The volume per atom of AlAs (zinc blende) is to be brought to 23.04 Å³, within 0.02 Å³, by adjusting the strain along [111] under uniaxial stress. All runs use MACE-MPA-0 in MACE. Calculations are available only at the following settings: -3, -2, -1 and 0 %.

At 0 %, the initial calculation yields 23.37 Å³. At this stage the result is too high. It is known that stretching a crystal usually gives it more volume. The search therefore moves to −1 %, where the value is 23.26 Å³. A linear estimate from the last two results places the target near −3.0 %. At −3 %, the closest setting available, the value is 23.04 Å³. The value is sufficiently close to the target of 23.04 Å³, and the search is complete after three runs.